The shear strain between [010] and [100] is sought at which Ag3Au (Cmmm) has a mean nearest-neighbour distance of 2.8151 Å within 0.0020 Å. Each run is an LDA calculation in VASP 6.6.1. Settings other than 0, +1.2, +2.4 and +3.6 % are not available.

A first run at 0 % yields 2.8349 Å. Since the first run, at an extreme setting, came out too high, only the settings on one side remain. Setting +1.2 % follows and gives 2.8272 Å. By a straight line through the last two results, the target lies at about +3.1 %. Run at the nearest setting, +3.6 %: 2.8032 Å. The last two runs, joined by a straight line, reach the target at about +2.4 %. The run at +2.4 %, the nearest setting, yields 2.8152 Å. The target 2.8151 Å is met within the tolerance, which ends the search after four runs.